For RbCl (rock salt) I look for the biaxial strain in the (001) plane at which the density comes to 2.949 g/cm³, within 0.010 g/cm³, using PBEsol calculations in VASP. The runs I have available cover -3, -1.5, 0, +1.5 and +3 % and nothing in between.

The first run, at +1.5 %, gives 2.793 g/cm³.

The current result is too low. I use the fact that stretching a crystal usually lowers its density, so -1.5 % is the natural next step. It gives 2.942 g/cm³. The result lies within the tolerance of the target, so I am done after two runs.